The question was at which strain along [110] under uniaxial stress the density of CoMo2 (I4/mcm) would reach 9.73 g/cm³, within 0.01 g/cm³, and we answered it with EAM calculations in LAMMPS 22 Jul 2025. Only the settings -2.25, -1.5, -0.75 and 0 % are admissible for the calculations.

We opened with a run at 0 %. It returned 9.70 g/cm³.

At this point the value was too low. We knew that stretching a crystal usually lowers its density, so we moved to -0.75 %, which gave 9.73 g/cm³. That landed within the tolerance, which ended the search.